### Which biaxial strain in the (001) plane gives the Sommerfeld coefficient we want for Ni3Pt (Cu3Au type)

We want the biaxial strain in the (001) plane at which Ni3Pt (Cu3Au type) has a Sommerfeld coefficient of 10.35 mJ/(K²·mol of atoms), to within 0.02 mJ/(K²·mol of atoms). To find it we run PBEsol+DMFT in w2dynamics 1.1.5 on the bands of Quantum ESPRESSO 7.5 at several settings. We did not relax the structures again here. They come from an earlier relaxation with r2SCAN. The DMFT results are for the paramagnetic state at 600 K. Runs are possible only at 0, +0.5, +1 and +1.5 %.

Starting point: 0 %, which gives 10.25 mJ/(K²·mol of atoms). With the first run at an end of the range and its value too low, there is just one side left to search. Next in line is +1 %, giving 10.59 mJ/(K²·mol of atoms). Fitting a straight line to the last two runs gives an estimate of about +0.29 %. We take +0.5 %, as close as we can get, and obtain 10.35 mJ/(K²·mol of atoms). The result lies within the tolerance, and we stop the search at this point.